Crystals of space group Pm-3m that contain sulfur with a given bulk modulus

The search seeks, among 13 crystals of space group Pm-3m that contain sulfur, one with a bulk modulus of 88 GPa to within 3 GPa, calculating each candidate in turn with PET-OMAD-S in UPET 0.3.1.

The formation energy of each candidate, known from earlier calculations, is listed below.

```
candidate  formation energy (eV/atom)
Ba4TeS3                         -1.95
Na3SI                           -1.15
Mg3PbS4                         -1.12
Y3ScS4                          -2.10
Na8Se3S                         -1.04
Sc4SN3                          -1.84
Y3PbS4                          -1.65
LaPb3S4                         -0.94
La4PS3                          -1.95
Sr4Te3S                         -1.79
Lu4Se3S                         -1.55
Pb4Te3S                         -0.36
La4SeS3                         -2.01
```

For crystals of space group Pm-3m that contain sulfur, earlier results indicate that the bulk modulus mostly falls as the formation energy rises: a higher formation energy usually means a lower bulk modulus. This informs the selection.

The first calculation, of La4PS3, yields 95 GPa. Too high, so the search turns to a higher formation energy, choosing Sc4SN3 (-1.84 eV/atom), which gives 165 GPa. The result for Sc4SN3 moved away from the target, against the rule of thumb, so formation energy is not the only factor. To lower the result, Na8Se3S, with a higher formation energy of -1.04 eV/atom, is calculated next: 26 GPa. From the last two results, a linear estimate gives a formation energy of about -1.40 eV/atom. The closest candidate left is Lu4Se3S (-1.55 eV/atom), which gives 86 GPa. This crystal meets the criterion, and the search concludes after four runs.